Target: an effective electron mass of 0.63 mₑ, with a tolerance of 0.02 mₑ, from a pool of 10 crystals of space group R3m that contain antimony. We calculate candidates one by one with PBE in GPAW 26.7.0. For each candidate, the band gap is already known from earlier calculations, as listed here.

```
candidate   band gap (eV)
Nb2MnCoSb2          0.304
Tl3SbTe3            0.565
NaSbTeSe            0.785
Al3In2Sb5           0.392
Al3GaSbAs3          0.593
AgSbS2              0.393
Tl3SbS3             1.542
AlGa3SbP3           0.540
K4ZnSbAs            0.780
Zr2Rh2BiSb          1.054
```

Among crystals of space group R3m that contain antimony, a larger band gap has mostly gone with a larger effective electron mass in earlier results. That guides which candidate we try.

The first candidate is Al3In2Sb5, and its effective electron mass comes out as 0.03 mₑ. The result falls short, so we pick NaSbTeSe, whose band gap is larger at 0.785 eV. We get 0.15 mₑ. Since that is too low, we choose Zr2Rh2BiSb, with a larger band gap of 1.054 eV, and obtain 1.68 mₑ. So here is where the search ends. Going by the results so far and the rule we searched with, the crystal we want should have a band gap between 0.785 eV and 1.054 eV. None of the untried candidates falls in that window. The closest we got was NaSbTeSe, at 0.15 mₑ.